**A survey of crystals that contain hafnium for a target effective electron mass**

Calculations with GPAW 26.7.0, using PBEsol, are performed candidate by candidate in order to find which of 12 crystals that contain hafnium has an effective electron mass of 0.84 mₑ, within 0.02 mₑ. Before these calculations, the structures were relaxed using PBE.

Earlier calculations give the minimum direct gap of each candidate, as listed in the table below.

| candidate | structure | minimum direct gap (eV) |
|---|---|---|
| ZrHfO4 | P-4m2 | 4.26 |
| ZrHfSnO6 | P3m1 | 2.93 |
| HfZnF6 | Fm-3m | 6.57 |
| BaSrHf2O6 | Imm2 | 3.79 |
| HfGeO4 | Cmmm | 1.43 |
| Li5HfP3 | C2/c | 1.05 |
| HfTiO4 | P2_1/m | 3.40 |
| HfSiGe2N4O2 | P1 | 2.75 |
| HfCu4S4 | I-42m | 1.38 |
| HfPbO3 | cubic perovskite | 2.34 |
| HfSnO4 | P2_1/m | 2.64 |
| SrMgHfTiO6 | Pmmm | 2.11 |

For crystals that contain hafnium, previous results indicate that the effective electron mass tends to be larger when the minimum direct gap is larger. This tendency informs which candidate is tried.

The calculation for Li5HfP3, the first candidate, yields 0.44 mₑ. To raise the result, a candidate with a larger minimum direct gap is needed, and ZrHfSnO6 (2.93 eV) is calculated next, giving 0.65 mₑ. A linear estimate places the target at a minimum direct gap of about 4.63 eV, and the remaining candidate nearest to it is ZrHfO4, whose minimum direct gap is 4.26 eV. Its result is 0.85 mₑ. This crystal therefore meets the requirement, and the search is complete.